Problem: at which pressure does the mean nearest-neighbour distance of SrRuO3 (cubic perovskite) reach 2.1253 Å, within 0.0020 Å? We answer this with calculations using PBE in Quantum ESPRESSO. Runs are possible only at the settings 0, 3, 6 and 12 GPa.

Start with a run at 0 GPa. This gives 2.1506 Å. Physics helps here: pressure usually brings the atoms closer together. The current value is too high. So we move to 3 GPa. Its result is 2.1372 Å. The linear estimate is 5.7 GPa. Of the available settings, 6 GPa is nearest. It yields 2.1254 Å. This lies within the tolerance, so we are done.